At which pressure does the lattice parameter c of ScAlO3 (I4/mcm) come to 7.136 Å, within 0.004 Å? Calculations with PET-OMAD-S in UPET are used to answer this. Results can be obtained for 0, 4, 8 and 16 GPa, and for no setting in between or beyond.

Starting at 0 GPa, the result is 7.156 Å. The last result is too high. Given that pressure usually shortens the lattice parameters, the search moves to 4 GPa. This setting yields 7.137 Å. The result lies close enough to the target of 7.136 Å, so no further run is needed.